Goal: find the strain along [001] under uniaxial stress that gives Al4SbAsP2 (Pmm2) a mean nearest-neighbour distance of 2.460 Å, to within 0.001 Å. Method: PBE in CP2K. Runs are possible only at -1.5, 0, +1.5 and +3 %.

The search begins at 0 %, where the value is 2.456 Å.

So far the value is too low. Physics helps here: stretching a crystal usually moves its atoms apart. The next run therefore uses +3 % and gives 2.465 Å.

A straight line through the last two runs reaches the target at about +1.3 %. The nearest available setting is +1.5 %. It gives 2.460 Å.

The tolerance is met, and no further run is needed.